Calculations with revTPSS in VASP are used to identify which of 13 crystals of space group Cm has a minimum direct gap of 0.632 eV, within 0.090 eV. The candidates are treated one at a time. The calculations were performed on structures relaxed beforehand with r2SCAN. The mean atomic mass of each candidate is already known and is listed below.

```
candidate,mean atomic mass (u)
Ti2SnPb3O9,65.3
Mg5Zn3Se4S4,47.6
Zn2CdTe2Se,96.2
Sc2Cd3SnO8,48.1
GaBAs2,57.6
Al2Ga3InSb6,92.4
VZnAsO6,31.9
YScIn2N4,52.4
SiGe11,68.9
TaNb3N4,64.5
CaVAsO6,29.1
Al2Ga3InP6,47.0
WSnO5,54.6
```

For crystals of space group Cm, earlier results indicate that the minimum direct gap is mostly smaller where the mean atomic mass is higher. The choice of the next candidate follows this. The search begins with Sc2Cd3SnO8, which gives 1.255 eV. With the value too high, TaNb3N4 is chosen next for its higher mean atomic mass of 64.5 u. Its result is 0.684 eV. The result matches the target of 0.632 eV, so this is the crystal that was looked for.